## Adjusting the biaxial strain in the (11-20) plane to reach a target volume per atom in Bi (R-3m)

A value of the biaxial strain in the (11-20) plane is looked for at which the volume per atom of Bi (R-3m) lies within 0.1 Å³ of 36.3 Å³. The calculations are done in the unnamed plane-wave code with r2SCAN. Calculations can be run only at the following settings: -1.6, -0.8, 0, +0.8 and +1.6 %.

To begin with, a calculation is made at 0 %. It gives 36.7 Å³. A value that is too high has been obtained. As stretching a crystal usually gives it more volume, the next run is made at -1.6 %. This run yields 35.9 Å³. From the last two runs, a straight line gives about -0.80 % for the target. The closest available setting, -0.8 %, is chosen, and 36.3 Å³ is found. This is within the tolerance, so the search is complete.